# Tuning the Debye temperature of Ru (hcp) by varying the pressure

A value of the pressure is looked for at which the Debye temperature of Ru (hcp) lies within 1 K of 568 K. The calculations are done in UPET 0.3.1 with PET-OMAD-S. Runs are restricted to a fixed set of settings, namely 0, 3, 6 and 9 GPa.

The search is started at 3 GPa, where 552 K is obtained.

This value is too low. From a single run it cannot be told in which direction to go, so a second run is made at 0 GPa. It gives 544 K.

A straight line through the last two runs reaches the target at about 9.0 GPa. The nearest setting available is 9 GPa, where 568 K is obtained.

This is within the tolerance, so the search is complete.